**Worked example: which thickness of a film with (100) faces yields the wanted minimum direct gap for ZnGeN2 (Pna2_1)**

Our target is a minimum direct gap of 1.01 eV for ZnGeN2 (Pna2_1), with a tolerance of 0.01 eV. The quantity to vary is the thickness of a film with (100) faces. Calculations are done with optB88-vdW in CP2K. Before these calculations, all structures had been relaxed with PBE. The allowed settings are 5.5, 8.3, 11 and 13.8 Å, and no others.

At 5.5 Å, the calculation gives 1.53 eV. The first setting lies at the end of the range. Its value is too high. So the search continues on the one side that is left, with 11 Å. This gives 1.03 eV. The last step went the right way, but not far enough. We continue to 13.8 Å. This gives 1.00 eV. The tolerance is met. The search took three runs.